The question was which of 11 aluminium-doped crystals that contain nitrogen comes to a change in volume per atom of 4.880 %, within 0.100 %. I calculated the change in volume per atom one candidate at a time with PBEsol in VASP 6.6.1. Each candidate's distance to the site's neighbours was already available from earlier calculations, and the table below lists them.

```
candidate	crystal structure	defect	mean distance to neighbours (Å)
TiN	rock salt	Al-doped, cell of 32 atoms	2.0365
Ga2In3N5	Cm	Al-doped, cell of 30 atoms	1.9175
BC2N	Pmm2	Al-doped, cell of 32 atoms	1.7887
Si3Ge2SnN8	Pm	Al-doped, cell of 28 atoms	1.8657
Si3Sn3N8	C2	Al-doped, cell of 28 atoms	1.9306
Ga2CuSiN4	P-6m2	Al-doped, cell of 32 atoms	1.9848
Sc2InN3	I4/mmm	Al-doped, cell of 30 atoms	2.1670
Ge2SnN4	R3m	Al-doped, cell of 28 atoms	1.9671
Ga4AsN3	P-43m	Al-doped, cell of 32 atoms	2.0349
ScZr2InN4	R3m	Al-doped, cell of 32 atoms	2.1710
Ge3Sn3N8	R-3m	Al-doped, cell of 28 atoms	1.9439
```

Among aluminium-doped crystals that contain nitrogen, a larger distance to the site's neighbours has mostly gone with a smaller change in volume per atom in earlier results, which helped decide which candidate to try.

The first candidate was Al-doped Ga2CuSiN4, with a change in volume per atom of 1.321 %. Being too low, the result pointed to a crystal with a smaller distance to the site's neighbours. That was Al-doped BC2N, at 1.7887 Å, with a result of 4.811 %. That makes this crystal the one being looked for, and the search stops here.